Among 9 crystals that contain phosphorus, one with an effective electron mass of 0.804 mₑ to within 0.020 mₑ was sought. Candidates were calculated one at a time with PBEsol in Quantum ESPRESSO.

Earlier calculations provide the minimum direct gap of each candidate, as given in the table below.

```
candidate      structure  minimum direct gap (eV)
AlP             wurtzite                    2.313
Al2Ga2As3P            Cm                    0.986
Al2GaIn3As3P3         Cm                    0.917
AuAsP2S7              C2                    1.144
SrZnPF            P4/nmm                    0.808
Zn2Sn2AsP3            C2                    0.558
Sr2AuP           Heusler                    0.894
NbPO5               Pnma                    2.389
BaMg2P2            P-3m1                    1.699
```

For crystals that contain phosphorus, earlier results indicate that the effective electron mass is mostly larger where the minimum direct gap is larger. This relation was used to choose candidates.

1. For SrZnPF, the first candidate, the result is 0.247 mₑ.
2. Below target. Next is AlP, chosen for its larger minimum direct gap (2.313 eV), with the result 0.318 mₑ.
3. Since the value is below the target, the next choice is NbPO5, whose minimum direct gap is larger at 2.389 eV. The result is 0.816 mₑ.

This matches 0.804 mₑ within the tolerance, and the search ends with this crystal.